# Screening films that contain germanium for a wanted density of states near the Fermi level

Here there are 13 films that contain germanium, and the goal is the one whose density of states near the Fermi level comes to 0.43 states/eV per atom, within 0.02 states/eV per atom. Each candidate is calculated separately with r2SCAN, using the unnamed plane-wave code. From earlier calculations we already know the mean nearest-neighbour distance of each candidate, which is listed here:

```
candidate          crystal structure                     film  mean nearest-neighbour distance (Å)
TiPdGe(10-10)                  P-62m                   18.9 Å                               2.5496
CoNiSiGe(001)                      –   9 Å, Co at the surface                               2.3093
La3ScGe3(11-20)                P-6m2                    7.0 Å                               2.8441
BaMg2Ge2(100)                 I4/mmm                    6.9 Å                               2.8050
Al6Ni5Ru5Ge4(110)                  –  10 Å, Ge at the surface                               2.4998
Ni2SiGe(100)                    P2_1                    9.1 Å                               2.3272
NiPdGe2(100)                  Pmn2_1                    3.5 Å                               2.4434
CoNiGe2(010)                  Pmn2_1                   10.7 Å                               2.3309
YPt2Ge2(110)                  P4/nmm                    8.4 Å                               2.5727
ThGe2(100)                      Cmmm                    4.0 Å                               2.7134
Ti2MoGe2(100)                 P4/mbm                   13.2 Å                               2.5597
GeSn3C2(11-20)                  P3m1                    5.7 Å                               2.0867
Si6GeC(11-20)                    R3m                    9.2 Å                               2.1687
```

Among earlier results for films that contain germanium, those with a larger mean nearest-neighbour distance mostly have a higher density of states near the Fermi level, so that is what guides the choice here.

The first candidate is La3ScGe3(11-20), with a density of states near the Fermi level of 0.69 states/eV per atom.

The result is too high, so a crystal with a smaller mean nearest-neighbour distance comes next: Ti2MoGe2(100), with a mean nearest-neighbour distance of 2.5597 Å. It gives 0.68 states/eV per atom.

The value lies above the target. A crystal with a smaller mean nearest-neighbour distance should help, so CoNiSiGe(001) (2.3093 Å) is next, giving 0.42 states/eV per atom.

That matches the target of 0.43 states/eV per atom, so this is the crystal the search was after.